## Reaching a target density for Ta2N (P-31m) by varying the share of N replaced by C

We look for the share of N replaced by C that brings the density of Ta2N (P-31m) to 15.21 g/cm³, with a tolerance of 0.03 g/cm³. The calculations use PBEsol as implemented in VASP 6.6.1. Runs are only possible at the following settings: 0, 33.3, 66.7 and 100 %.

We start at 33.3 %, which gives 15.67 g/cm³. The result lies above the target. To learn which way to go, we add a run at 0 %, which gives 15.86 g/cm³. That moved away from the target, so we turn around and try 100 %, which yields 15.20 g/cm³. With the result inside the tolerance around the target of 15.21 g/cm³, the search is complete. If we interpolate between the runs, the point where the result equals 15.21 g/cm³ lies near 98.6 %.